## The biaxial strain in the (0001) plane at which GaIn3Se4 (P3m1) reaches the wanted strain normal to the plane

We looked for the biaxial strain in the (0001) plane that brings the strain normal to the plane of GaIn3Se4 (P3m1) to -1.33 %, with a tolerance of 0.10 %, using PBE+D3(BJ) in GPAW. The calculations could be done at -2, -1, +1 and +2 % only.

We started at -2 % and got 1.17 %. Our current value is too high. From physics we expect that a crystal that is stretched in a plane usually gets thinner across it. Following that, we chose -1 %, and it gave 0.60 %. A straight line through the last two runs reaches the target at about +2.4 %. The nearest setting we can use is +2 %, and it gives -1.33 %. That is within the tolerance, so the search stops here.